The problem is to find the pressure at which the density of MgGeO3 (R-3) reaches 4.890 g/cm³, within 0.007 g/cm³. Calculations with rigid-ion Morse in LAMMPS are used to answer it. The search is restricted to the settings at which runs can be performed, namely 0, 1.5, 3 and 6 GPa.

At 0 GPa, the initial run gives 4.850 g/cm³. As the value found so far is too low and pressure raises the density, the search continues with 3 GPa. The result at this setting is 4.925 g/cm³. A linear estimate from the last two results places the target near 1.6 GPa. We therefore run at 1.5 GPa, the nearest setting available, and obtain 4.888 g/cm³. This lies within the tolerance of the target, and the search ends here after three runs.